Which of the crystals of space group I4/mmm has the wanted longitudinal speed of sound

The target was a longitudinal speed of sound of 3.443 km/s, within 0.100 km/s. The candidates were 12 crystals of space group I4/mmm. I calculated one at a time, with MACE-MPA-0 in MACE. Here is the volume per atom of each candidate from earlier calculations.

| candidate | volume per atom (Å³) |
|---|---|
| Ni2PdSi6 | 14.45 |
| Sn3Te2S | 30.21 |
| Sr3Ca5 | 46.86 |
| YAlIn2N4 | 12.49 |
| Sn5Te4Se | 31.73 |
| Al8Co4Ni2PtRh | 12.28 |
| GaPb2 | 27.64 |
| HfZn3 | 16.47 |
| Y2CuO4 | 12.74 |
| Al2Ru | 13.79 |
| KMn2As2 | 21.28 |
| TaAs2 | 16.98 |

Earlier results help here. For crystals of space group I4/mmm, those with a larger volume per atom mostly show a lower longitudinal speed of sound. So the volume per atom guides the search.

The first candidate was Sn5Te4Se. Its longitudinal speed of sound came out at 3.241 km/s.

That falls short. A crystal with a smaller volume per atom should help, so I ran Sn3Te2S, whose volume per atom is 30.21 Å³. It gave 3.387 km/s.

This one fits, so I stopped here.